At what share of Se replaced by Te does the band gap of PtSnSe2S2 (single layer) reach 0.36 eV, within 0.04 eV? This is determined by calculations with rev-vdW-DF2 in CP2K. The structures used were those relaxed previously with PBEsol, a separate method. Calculations are possible at 0, 25, 50 and 100 % and at no other settings.

Starting at 0 %, the result is 0.81 eV. Since the first run was made at an extreme setting and returned a value that was too high, the search can continue in one direction only. The next run used 50 % and gave 0.39 eV. This is within the tolerance, and the search ends here.